### Screening crystals that contain niobium by formation energy

Which of 13 crystals that contain niobium has a formation energy of −0.3320 eV/atom, within 0.0500 eV/atom? The formation energy is calculated with HSE06 in the unnamed plane-wave code for one candidate at a time.

Values of the volume per atom for all candidates are available from earlier calculations and appear below.

| candidate | volume per atom (Å³) |
|---|---|
| Nb2AlN (P6_3/mmc) | 13.74 |
| Nb2Pd (P4/nmm) | 16.85 |
| Hf2NbN (Cmmm) | 16.39 |
| Nb3VCN3 (P3m1) | 10.26 |
| ScNbO4 (I4_1/a) | 10.87 |
| NbAl2W5 (P-4m2) | 15.52 |
| TiNbPd14 (Cmmm) | 14.96 |
| TiNbCN (P4mm) | 10.27 |
| NbS (NiAs type) | 15.25 |
| Nb2CrMo3 (R-3m) | 16.06 |
| TaNbAl6 (P4/nmm) | 15.70 |
| TaNb6 (I4/mmm) | 17.83 |
| Ta2NbRuN4 (Pmm2) | 10.63 |

Since earlier results for crystals that contain niobium show a larger volume per atom mostly going with a higher formation energy, the candidates are chosen accordingly. Calculated first, Hf2NbN gives −0.8129 eV/atom. Since the result is too low, the next candidate has a larger volume per atom. This is TaNb6, at 17.83 Å³, and it gives −0.0009 eV/atom. By a linear estimate from the last two results, the target corresponds to a volume per atom of about 17.24 Å³. The closest remaining candidate, Nb2Pd at 16.85 Å³, gives −0.3000 eV/atom. The crystal thus meets the target within the tolerance, and the search ended.